Target: an electron affinity of 5.283 eV, within 0.080 eV, among 12 sheets that contain sulfur. Candidates are run one by one with optB88-vdW in CP2K 2026.2. Known band gap of the candidates, from earlier calculations, is listed below.

| candidate | form | band gap (eV) |
|---|---|---|
| PtS2 | single layer | 1.77 |
| WS2 | 3 layers | 1.25 |
| ZrHfS4 | 3 layers | 1.09 |
| CdSnSb2S6 | single layer | 0.90 |
| Mo2SeS3 | 2 layers | 1.03 |
| W2Se3S | 2 layers | 1.23 |
| SrBiS2F | single layer | 0.94 |
| W3Se4S2 | single layer | 1.63 |
| InS | parallel, S over S | 1.24 |
| ZrHf4TiS12 | single layer | 0.90 |
| Hf2SnS6 | 2 layers | 0.95 |
| Pb2SeS | single layer | 1.55 |

Guide for sheets that contain sulfur, from earlier results: a larger band gap mostly comes with a smaller electron affinity.

1. For Pb2SeS, the first candidate, the result is 3.062 eV.
2. Too low. Next comes CdSnSb2S6, with a smaller band gap of 0.90 eV, giving 5.219 eV.

This is the crystal that was sought, and the search ends.